# Strain along [0001] under uniaxial stress required for a specified volume per atom in CaAl2GaAs (P3m1)

For CaAl2GaAs (P3m1), the strain along [0001] under uniaxial stress is varied until the volume per atom equals 21.09 Å³ within 0.02 Å³. Each run is a PET-OMAD-S calculation in UPET. The set of permitted settings is -3, -2, -1 and 0 %. Runs outside this set are not possible.

Run 1 at 0 %: 21.31 Å³. Stretching a crystal usually gives it more volume. With the value too high, this points to -1 % as the next setting. Result: 21.20 Å³.

By a linear estimate, the target lies at about -2.0 %. Running at the nearest available setting, -2 %, gives 21.10 Å³. This is within tolerance of the target, and the search ends.